# Screening crystals that contain phosphorus for a target effective electron mass

The search covers 12 crystals that contain phosphorus. Sought: an effective electron mass of 0.39 mₑ within 0.01 mₑ, calculated with r2SCAN in VASP, one candidate per run. Known band gap per candidate, taken from previous calculations:

| candidate | band gap (eV) |
|---|---|
| Y2MgP2Br2 (R3m) | 1.6 |
| ZnSnAsP (I2_12_12_1) | 0.8 |
| B3PN2 (Imm2) | 1.0 |
| B3P2N (P3m1) | 1.1 |
| Al8Ga2SbAs5P4 (C2) | 1.5 |
| AlGaSbP (Cm) | 0.6 |
| Al5SbAs2P2 (R3m) | 0.6 |
| Al2GaInSb2P2 (Cm) | 0.3 |
| AlIn3BP5 (Cm) | 0.7 |
| AlIn5P6 (Pmm2) | 1.4 |
| BaSrZnP2 (Cmc2_1) | 0.9 |
| ZnP2 (P2_1/c) | 1.0 |

Among crystals that contain phosphorus, those with a larger band gap have mostly had a larger effective electron mass in earlier results. The choice follows this trend. Run 1: BaSrZnP2. Result 0.35 mₑ. Being below the target, this result points to a crystal with a larger band gap. B3PN2, whose band gap is 1.0 eV, gives 0.33 mₑ. The value for B3PN2 went the wrong way. The band gap is evidently not the only factor. Since the value is below the target, B3P2N follows, with its larger band gap of 1.1 eV. It gives 0.38 mₑ. This crystal is the one sought. Search complete.